For AlNiCu3 (Cm), we look for the share of Cu replaced by Ag at which the lattice parameter c equals 10.743 Å within 0.040 Å. Each run uses PBEsol in VASP. We can run the calculation only at 0, 33.3, 50, 83.3 and 100 %.

We begin at 100 % and obtain 11.145 Å. An extreme setting starts the search, and its result exceeds the target. This leaves candidates on one side only. Among them, 50 % comes next and gives 10.720 Å.

This lies within the tolerance, and the search ends after two runs. The runs, interpolated, give 10.743 Å exactly at about 52.7 %.